# Step by step: screening crystals of the CsCl type for their net spin moment per atom

Which of 13 crystals of the CsCl type has a net spin moment per atom of 2.384 μB, within 0.080 μB? We calculate the net spin moment per atom with r2SCAN in the unnamed code, one candidate at a time. The table below lists the volume per atom of each candidate, taken from earlier calculations.

| candidate | volume per atom (Å³) |
|---|---|
| TiCu | 14.37 |
| DyAl | 23.40 |
| GdAg | 24.31 |
| CoSi | 10.54 |
| MnNi | 12.44 |
| CoGe | 12.15 |
| TiCo | 13.33 |
| CoCu | 11.14 |
| MnCo | 11.47 |
| AlFe | 11.58 |
| MnAg | 16.67 |
| FePd | 14.05 |
| CoNi | 10.96 |

Earlier results for crystals of the CsCl type show that those with a larger volume per atom mostly have a larger net spin moment per atom. We can use this to guide our choice.

Our first calculation is for AlFe, with a result of 0.374 μB. The result is below the target. Following the rule of thumb, we move to a larger volume per atom and choose DyAl (23.40 Å³), which gives 2.420 μB. We are now close enough to the target of 2.384 μB, and this crystal is the one we wanted.